Goal: the pressure at which LaRh3 (R-3m) has a change in volume per atom of −4.592 %, within 0.300 %. Calculations with PET-OMat-S in UPET 0.3.1. Choice of setting is restricted to 3, 6, 9 and 12 GPa.

Beginning at 6 GPa: −3.816 %. The value is above target. One run does not show which way to go, so 12 GPa is tried next, giving −6.931 %. Between 6 GPa and 12 GPa the target is crossed. Next 9 GPa, giving −5.438 %. No match. The target of −4.592 % sits between the results for the adjacent settings 6 GPa and 9 GPa, both outside tolerance. 6 GPa is closest with −3.816 %. A straight line between the two results meets the target at roughly 7.4 GPa.